Among 10 crystals that contain gallium, the aim was a mean nearest-neighbour distance of 2.4633 Å to within 0.0030 Å. Each candidate was calculated in turn with GFN1-xTB in tblite. The table gives the mean atomic mass of each candidate, known in advance.

```
candidate    structure  mean atomic mass (u)
Ga3As2P             Cc                 65.00
AlGa8InAs10        P-4                 72.44
Al2Ga2As3P          Pm                 56.14
Al6GaP7             Cm                 32.03
GaAlP2           F-43m                 39.66
Ga5InAs6          P31m                 76.08
GaIn2As2P5         R3m                 60.41
AlGa6As5P2         R3m                 62.99
Al4Ga3As2P5        R3m                 44.42
AlGaIn6P8           Pm                 64.59
```

Among crystals that contain gallium, earlier results had shown that the mean nearest-neighbour distance was mostly larger where the mean atomic mass was higher. We used this to pick candidates. The search began with Ga5InAs6, at 2.4835 Å. Since the result was too high, we chose Ga3As2P, with a lower mean atomic mass of 65.00 u. It gave 2.4613 Å. With this result the crystal was identified, and the search was complete.